Search among crystals of three elements for a given minimum direct gap

This experiment searches 12 crystals of three elements for a minimum direct gap of 2.10 eV, with a tolerance of 0.10 eV. The minimum direct gap of each candidate is obtained separately with PBEsol in FLEUR MaX-R8.1. Structural relaxation preceded these calculations and was done with HSE06. Already available for all candidates is the mean atomic mass, tabulated below.

```
candidate  structure  mean atomic mass (u)
SrTiO3        I4/mcm                    37
KNbO3            R3m                    36
MgBe2P2        P-3m1                    21
NbAgN2          R-3m                    57
MgZn2P2        P-3m1                    43
CdGeP2         I-42d                    62
Li2SnTe3        Imm2                    86
Li6I3N         P-3m1                    44
ScAl3N4        P-43m                    23
LiInSe2         R-3m                    70
AlAgTe2        I-42d                    98
NaScO2          R-3m                    25
```

Within crystals of three elements, the mean atomic mass and the minimum direct gap have so far tended to move in opposite directions, those with a higher mean atomic mass mostly having a smaller minimum direct gap. This informs the selection.

The first candidate is ScAl3N4, and its minimum direct gap comes out at 3.62 eV. Since the value lies above the target, CdGeP2 is chosen for its higher mean atomic mass of 62 u. Its result is 0.75 eV. On a linear estimate the target corresponds to a mean atomic mass of about 44 u. Among those left, Li6I3N lies closest with 44 u. Its result is 2.14 eV. The value 2.14 eV for Li6I3N satisfies the target of 2.10 eV, which ends the search after three runs.